## Looking through crystals that contain tin for a given elastic constant C12

Out of 9 crystals that contain tin, we look for one with an elastic constant C12 of 24.73 GPa, within 4.00 GPa, and compute the elastic constant C12 one candidate at a time with PBE in the unnamed plane-wave code. Earlier calculations already give the volume per atom of each candidate, so we list them here.

```
candidate      structure  volume per atom (Å³)
MgSnPb4Te6         P-3m1                 33.54
SnPb2S3            P-3m1                 26.42
VNi2Sn           Heusler                 13.84
SiGe4SnN8            R3m                 10.50
Si4SnC5              R3m                 11.61
NiPtSn2            P-3m1                 19.21
Mg4SiSn3P8          P3m1                 24.66
ScAuSn      half-Heusler                 23.02
Cd2SnO4           spinel                 14.40
```

We lean on a trend from earlier results. In crystals that contain tin, the ones with a larger volume per atom mostly show a lower elastic constant C12, and that tells us where to look.

We try SiGe4SnN8 first and find 116.43 GPa.

Too high. We move to a larger volume per atom and take SnPb2S3, whose volume per atom is 26.42 Å³. It gives 27.68 GPa.

That matches what we want, so this crystal is our answer.